The aim is to find which of 14 crystals that contain gallium has a maximum zone-centre phonon frequency without LO shift of 178.84 cm⁻¹, to within 20.00 cm⁻¹. The maximum zone-centre phonon frequency without LO shift is calculated with SevenNet-0+D3(BJ) in SevenNet 0.13.0, one candidate at a time.

Earlier calculations provide the mean nearest-neighbour distance of every candidate, as listed in the following table.

| candidate | structure | mean nearest-neighbour distance (Å) |
|---|---|---|
| AlGa4N5 | R3m | 1.934 |
| GaBSb2 | P-4m2 | 2.363 |
| LuGa2InO6 | P-3m1 | 2.001 |
| GaInSb2 | P-4m2 | 2.713 |
| TaNbGa2O8 | P2 | 1.937 |
| Sc2GaInO6 | Cm | 2.004 |
| GaIn4Sb3As2 | Cm | 2.659 |
| AlGa3In2Sb6 | P3m1 | 2.689 |
| Ga2TeSe | R3m | 2.497 |
| Ga2SeS | R3m | 2.405 |
| La4GaAgO8 | C2/m | 2.125 |
| Al2GaSb3 | P3m1 | 2.661 |
| Ga5InTe6 | Cm | 2.579 |
| Ga3AlN4 | P3m1 | 1.927 |

Previous work on crystals that contain gallium shows that a larger mean nearest-neighbour distance usually goes with a lower maximum zone-centre phonon frequency without LO shift. Within crystals that contain gallium, this serves as a guide when choosing which candidate to calculate.

The first calculation, for GaIn4Sb3As2, yields 212.80 cm⁻¹. The result is above the target, which points to a crystal with a larger mean nearest-neighbour distance. GaInSb2, whose mean nearest-neighbour distance is 2.713 Å, gives 184.34 cm⁻¹. Being within the tolerance, this crystal satisfies the search, and no further candidates are examined.